**Tuning the density of BaSrF4 (P4/nmm) through the biaxial strain in the (001) plane**

The goal is to find the biaxial strain in the (001) plane at which the density of BaSrF4 (P4/nmm) comes to 4.704 g/cm³, give or take 0.006 g/cm³. The tool for this is PBEsol, run in VASP. Runs were possible at a fixed set of values, namely -0.5, 0, +0.5 and +1 %.

The search begins at 0 %, which gives 4.741 g/cm³. The result is too high. Basic physics says that stretching a crystal usually lowers its density. This makes +0.5 % the sensible next setting. It returns 4.714 g/cm³. The last step went the right way, but not far enough. The next run goes further, to +1 %, and gives 4.686 g/cm³. The search ends without a match. Settings +0.5 % and +1 % are neighbours, and the target of 4.704 g/cm³ lies between their results. Neither result is within the tolerance, though. The closer of the two is +0.5 %, at 4.714 g/cm³. A straight line between them would reach the target at about +0.68 %.

The runs are gathered in the table that follows. Their order matches the order in which they were made.

```
strain (%)  density (g/cm³)
0                     4.741
0.5                   4.714
1                     4.686
```